Using PET-OMat-S in UPET, we search for the pressure that gives Cu2Te (antifluorite) a volume per atom of 18.06 Å³, within a tolerance of 0.09 Å³. In this set of calculations, runs are possible at 0, 3, 6 and 9 GPa and nowhere in between.

A first run at 0 GPa comes out at 19.37 Å³. We are too high at the moment. Recall that pressure lowers the volume per atom. Following that, we try 3 GPa next, which gives 18.66 Å³. Going by a straight line through the two latest runs, the target sits at about 5.5 GPa. We run at 6 GPa and obtain 18.11 Å³. That meets the target, so we stop after three runs.

The following table gathers the runs discussed above and keeps the order in which they were run.

| pressure (GPa) | volume per atom (Å³) |
|---|---|
| 0 | 19.37 |
| 3 | 18.66 |
| 6 | 18.11 |